Using tblite 0.8.0 at the GFN1-xTB level, we search for the biaxial strain in the (001) plane at which the volume per atom of GaAs (zinc blende) equals 24.09 Å³ within 0.04 Å³. Calculations could be carried out only at -1.5, -0.75, 0, +0.75 and +1.5 %.

An initial calculation at +0.75 % yields 24.26 Å³. The value obtained so far is too high. Since stretching a crystal usually gives it more volume, the next run used 0 %, which gave 24.09 Å³. This falls within the tolerance, and the search is accordingly concluded.